Runs with r2SCAN in GPAW 26.7.0 are used to determine the biaxial strain in the (001) plane at which Li3Sb (Fm-3m) has a minimum direct gap of 2.93 eV, within 0.01 eV. Results can only be obtained for -0.8, 0, +0.8 and +1.6 %.

The initial calculation, at 0 %, returns 2.95 eV.

This lies above the target. To establish the direction, a second run is carried out at -0.8 %, which gives 2.99 eV.

Reversing direction, the next run at +0.8 % gives 2.89 eV.

The search ends without a match. Settings 0 % and +0.8 % are neighbours whose results bracket 2.93 eV, yet both fall outside the tolerance. Of the two, 0 % comes closest at 2.95 eV. Linear interpolation puts the target at roughly +0.27 %.